The search covers 11 crystals of space group R-3 for a formation energy of -2.5073 eV/atom ± 0.0900 eV/atom. Each candidate is calculated separately with r2SCAN+D3(BJ) in VASP 6.6.1. The candidates and their mean nearest-neighbour distances, from earlier calculations:

\begin{tabular}{lr}
\hline
candidate & mean nearest-neighbour distance (Å) \\
\hline
SbI3 & 3.0016 \\
SiSbTe3 & 2.5926 \\
Al2O3 & 1.8397 \\
CrGeTe3 & 2.5834 \\
AlCl3 & 2.3167 \\
Ni2PtSe6 & 2.4011 \\
VSn2Se6 & 2.5508 \\
MgGeO3 & 1.8914 \\
ScCl3 & 2.4888 \\
InGeTe3 & 2.6303 \\
SiSbS3 & 2.2650 \\
\hline
\end{tabular}

In earlier results for crystals of space group R-3, the mean nearest-neighbour distance and the formation energy mostly rise together. A candidate with a larger mean nearest-neighbour distance is therefore expected to have a higher formation energy.

InGeTe3 is calculated first and gives -0.2672 eV/atom. The value is too high. MgGeO3, whose mean nearest-neighbour distance is smaller at 1.8914 Å, gives -2.4485 eV/atom. That meets the target within the tolerance. This crystal is the one sought, and the search ends here.